This search concerns Nb (bcc). We want its density of states near the Fermi level to come to 1.27 states/eV per atom, within 0.01 states/eV per atom, by choosing the share of Nb replaced by Ba. Each setting is calculated with WC in FLEUR MaX-R8.1. The structures used here come from an earlier relaxation with r2SCAN. The calculations can be done only at 0, 3.12, 6.25 and 12.5 %.

The first setting tried is 3.12 %. It yields 1.38 states/eV per atom.

The result is above the target. We do not yet know the direction. A second run at 0 % gives 1.46 states/eV per atom.

A straight line through the last two runs reaches the target at about 7.4 %. The nearest available setting is 6.25 %. It gives 1.33 states/eV per atom.

The step went in the right direction. It was not large enough. At 12.5 % we get 1.27 states/eV per atom.

The value lies within the tolerance. We stop after four runs.

Every run from this section appears in the following table. The rows follow the order of the runs.

```
share replaced (%)  DOS within 0.4 eV of the Fermi level (states/eV per atom)
3.12                                                                     1.38
0                                                                        1.46
6.25                                                                     1.33
12.5                                                                     1.27
```